# Which share of Ba replaced by Sr gives Ba3Sc2S6 (I4/mmm) the desired mean nearest-neighbour distance

The goal is a mean nearest-neighbour distance of 2.624 Å for Ba3Sc2S6 (I4/mmm), within 0.003 Å. We vary the share of Ba replaced by Sr and calculate with PBEsol in VASP 6.6.1. Calculations are available only at 0, 33.3, 66.7 and 100 %.

Run one uses 33.3 % and gives 2.599 Å. Too low so far. With one run, the way is unclear. We test 0 %, which gives 2.625 Å. The target is reached within the tolerance. In total, two runs were made.